The question was at which share of N replaced by C the lattice parameter a of ZrHfN2 (C2/m) would reach 10.76 Å, within 0.01 Å. Calculations with r2SCAN in the unnamed plane-wave code were used to answer it. No settings other than 0, 6.25, 12.5 and 25 % could be used for the runs.

At 12.5 %, the first calculation yielded 10.73 Å. The value was too low. Since one run alone did not indicate the direction, a second one followed at 6.25 %, giving 10.69 Å. Since the last step had gone in the wrong direction, 25 %, on the other side, was taken next. It gave 10.77 Å. This result met the target of 10.76 Å within the tolerance, which ended the search after three runs.